Finding the pressure that gives LaBr3 (P6_3/m) a chosen volume per atom

At which pressure does the volume per atom of LaBr3 (P6_3/m) reach 29.02 Å³, within 0.10 Å³? We answer this with PET-MAD-S 1.6 calculations in UPET 0.3.1. Our calculations admit no settings other than 0, 1, 2 and 3 GPa.

The search opens with a run at 0 GPa. It yields 31.54 Å³. So far the value is too high. Given that pressure lowers the volume per atom, the search turns to 2 GPa, where the calculation yields 29.77 Å³. A linear estimate from the last two runs places the target near 2.8 GPa. We run at 3 GPa, the closest available setting, and obtain 29.06 Å³. The result is close enough to the target of 29.02 Å³, so no further run is needed.